Pressure needed for a chosen density in TaNbO5 (C2/m)

The aim here is to find the pressure at which TaNbO5 (C2/m) has a density of 6.098 g/cm³, give or take 0.010 g/cm³. Each run uses r2SCAN in VASP. The available settings are limited to 0, 2, 4 and 6 GPa.

At 0 GPa, the first result is 6.064 g/cm³. 4 GPa comes next, because the value is too low and pressure raises the density. This run gives 6.170 g/cm³.

Using a straight line through the two latest runs, the estimate is about 1.3 GPa. The nearest setting available is 2 GPa. Result: 6.117 g/cm³. The search ends without a match. The target of 6.098 g/cm³ falls between the results for the neighbouring settings 0 GPa and 2 GPa, and both miss the tolerance. 2 GPa comes closest with 6.117 g/cm³. Interpolating linearly puts the target at roughly 1.3 GPa.

The table that follows gathers the runs described above, listed in the order they were made.

| pressure (GPa) | density (g/cm³) |
|---|---|
| 0 | 6.064 |
| 4 | 6.170 |
| 2 | 6.117 |